The maximum zone-centre phonon frequency without LO shift we want: a search through crystals of space group C2/m

You want to know which of 14 crystals of space group C2/m comes to a maximum zone-centre phonon frequency without LO shift of 672.09 cm⁻¹, give or take 20.00 cm⁻¹. I work through them one at a time with PET-OMat-S+D3(BJ) in UPET 0.3.1.

The volume per atom of each candidate is known from earlier calculations and appears in the table below.

| candidate | volume per atom (Å³) |
|---|---|
| InS | 22.444 |
| Bi4Se5S | 27.807 |
| Bi2Sb4Te9 | 32.672 |
| CaCdBr4 | 30.597 |
| Cd2HgCl6 | 25.537 |
| As2Te2Se | 25.750 |
| CaCdCl4 | 26.285 |
| Y3Sc4N7 | 12.587 |
| Sb2TeSeS | 27.424 |
| CaCdI4 | 37.633 |
| KNbO3 | 16.094 |
| ZrSnN2Cl2 | 17.460 |
| SbSeS | 24.167 |
| Sb6Te8S | 30.827 |

Among crystals of space group C2/m, a larger volume per atom mostly goes with a lower maximum zone-centre phonon frequency without LO shift, according to earlier results. That guides which candidate I try. First comes Bi2Sb4Te9. Its maximum zone-centre phonon frequency without LO shift is 158.87 cm⁻¹. Since the result lies below the target, I pick KNbO3, whose volume per atom is smaller at 16.094 Å³. It gives 717.19 cm⁻¹. The linear estimate from the last two results points to a volume per atom of about 17.433 Å³. ZrSnN2Cl2 is nearest among those left, with 17.460 Å³, and comes out at 662.48 cm⁻¹. This meets the target 672.09 cm⁻¹ within the tolerance, and the search ends with this crystal.